## The band gap of crystals of space group P6_3/mmc and the search for a prescribed value

It is asked which of 14 crystals of space group P6_3/mmc has a band gap of 1.301 eV, within 0.060 eV. The band gap is calculated with PBE+D3(BJ) in CP2K for one candidate at a time. The crystal structures had been relaxed beforehand with PBEsol.

The mean atomic mass of each candidate is already known and is listed in the table below.

```
candidate	mean atomic mass (u)
SrCuP	60.7
Li3N	8.7
CaCuP	44.9
SiO2	20.0
La	138.9
CdCuP	69.0
NaLiSe2	47.0
SnO2	50.2
Li3P	12.9
GaCuO2	41.3
RbLiSe2	62.6
Zn2GaInO5	43.9
Li3Sb	35.6
Li3As	23.9
```

Earlier results for crystals of space group P6_3/mmc show that those with a higher mean atomic mass mostly have a smaller band gap. This is used to guide the choice of candidates.

A value of 0.811 eV results for GaCuO2, the first candidate. A crystal with a lower mean atomic mass is needed because the last value is too low. The choice falls on Li3As (mean atomic mass 23.9 u), which gives 0.668 eV. The calculation for Li3As leads away from the target, contrary to the rule of thumb. Other factors besides the mean atomic mass must be involved, and the search is resumed. A crystal with a lower mean atomic mass is needed because the last value is too low. The choice falls on Li3P (mean atomic mass 12.9 u), which gives 0.718 eV. Since the value falls short of the target, a candidate with a lower mean atomic mass is chosen, namely Li3N (8.7 u). The calculation yields 1.250 eV. This crystal is therefore the one that was sought, and the search ends.